Using GPAW with PBE+D3(BJ), the formation energy is calculated for candidates from 12 crystals that contain molybdenum, one at a time, until one reaches −0.9329 eV/atom within 0.0400 eV/atom.

The volume per atom of each candidate is known from earlier calculations and is listed below.

```
candidate,volume per atom (Å³)
WMoTe4 (Cm),24.2
PtMo3S8 (P-6m2),17.5
Ti2NbMoS8 (P-6m2),18.1
WMo3Se2S6 (Pmm2),17.9
ZrNbMo4S12 (Cm),17.8
NbWMo2S8 (P-6m2),17.6
WMoSe3S (Cm),19.1
Mo4Se3S5 (Pm),18.2
Re2WMoTe8 (Pm),24.2
V2Mo2SeS7 (P3m1),17.2
Mo2TeSeS2 (P3m1),19.3
MoSnSe3S (Cm),21.9
```

Previous results show a tendency, within crystals that contain molybdenum, for a larger volume per atom to go with a higher formation energy. This informs the order in which candidates are examined.

ZrNbMo4S12 is taken first, and its formation energy is −1.0843 eV/atom. This is too low, so a crystal with a larger volume per atom comes next: WMoSe3S, whose volume per atom is 19.1 Å³. It gives −0.7164 eV/atom. A straight line through the two most recent results gives an estimated volume per atom of 18.3 Å³ for the target. Mo4Se3S5, whose volume per atom of 18.2 Å³ is the nearest available, gives −0.8872 eV/atom. This is too high, so a crystal with a smaller volume per atom comes next: WMo3Se2S6, whose volume per atom is 17.9 Å³. It gives −0.9195 eV/atom. That matches the target of −0.9329 eV/atom to within tolerance, so this crystal is the one sought, found after four runs.